At which biaxial strain in the (001) plane does the strain normal to the plane of NaNiO2 (C2/m) come to 0.8 %, within 0.1 %? This is determined by calculations with MACE-MPA-0 in MACE. The search is confined to -1.5, -0.75, +0.75 and +1.5 %, since runs are possible at these settings only.

Run 1 at -0.75 %: 0.4 %.

The result so far is too low, and a crystal that is stretched in a plane usually gets thinner across it. On that basis the search continues with -1.5 %, which returns 0.8 %. That meets the target of 0.8 % within the set tolerance, so no further runs are needed.